Finding the biaxial strain in the (001) plane that gives GaAgSeS (I2_12_12_1) a target density

Target: a density of 5.51 g/cm³ ± 0.01 g/cm³ for GaAgSeS (I2_12_12_1). The setting varied is biaxial strain in the (001) plane, and each run is an LDA calculation in CP2K 2026.2. The available settings are limited to -3, -2, -1 and 0 %.

At 0 %, the starting point, the result is 5.44 g/cm³.

The current value is too low, and stretching a crystal usually lowers its density. The search therefore continued with -2 %, which produced 5.51 g/cm³. The result falls within the tolerance, which completes the search.